**Biaxial strain in the (001) plane and the band gap of Zn2SiGeN4 (P2_1)**

Calculations with PBEsol in Quantum ESPRESSO 7.5 show at which biaxial strain in the (001) plane the band gap of Zn2SiGeN4 (P2_1) comes to 2.83 eV, within 0.03 eV. We can compute results at -3, -1.5, 0, +1.5 and +3 %, and at no other setting.

We start at 0 %. The result is 2.68 eV. The value is too low. A single run gives no direction, so we try +3 %. The result is 2.24 eV.

Drawing a straight line through the last two results gives about -1.0 %. The run at -1.5 %, the nearest setting, yields 2.81 eV. This is within the tolerance, and the search ends.